Target: an elastic constant C11 of 320.16 GPa, with a tolerance of 10.00 GPa. Candidates: 13 crystals that contain tin. Each is calculated in turn with LDA in VASP.

We start from the formation energy of each candidate, known from earlier calculations:

```
candidate                  formation energy (eV/atom)
SnSiO4 (I4_1md)                                -2.480
ZrSnO3 (cubic perovskite)                      -2.669
Ni2PdSn (Heusler)                              -0.279
Ni2AuSn (Heusler)                              -0.174
BaCaSn2O6 (P4/mmm)                             -2.536
Sn4SeS7 (R3m)                                  -0.482
Cs2SnPbI6 (P4/m)                               -1.267
Ca2TiSnO6 (P4/mmm)                             -2.986
GeSn (zinc blende)                              0.030
BaSn2PbO6 (P4/mmm)                             -2.155
Mg2ZrSnO6 (P4/mmm)                             -2.361
MnCoAgSn (F-43m)                                0.271
PdSn2 (fluorite)                               -0.447
```

For crystals that contain tin, earlier results show that the elastic constant C11 is mostly lower where the formation energy is higher. We let this guide the search.

The calculation for PdSn2, our first candidate, gives an elastic constant C11 of 137.86 GPa. Because the result is too low, BaSn2PbO6 is calculated next. Its formation energy of -2.155 eV/atom is lower, and it yields 308.50 GPa. A linear estimate based on the last two results gives a formation energy of about -2.272 eV/atom. The closest remaining candidate, Mg2ZrSnO6 with -2.361 eV/atom, gives 274.77 GPa. This step, to Mg2ZrSnO6, went against the expected trend and away from the target. So the formation energy is only part of the picture, and the search continues. Because the result is too low, ZrSnO3 is calculated next. Its formation energy of -2.669 eV/atom is lower, and it yields 354.67 GPa. A straight line through the last two results puts the target at a formation energy of about -2.536 eV/atom. Of the remaining candidates, BaCaSn2O6 comes closest, with -2.536 eV/atom, and gives 322.47 GPa. This is the crystal we were looking for, so the search ends here.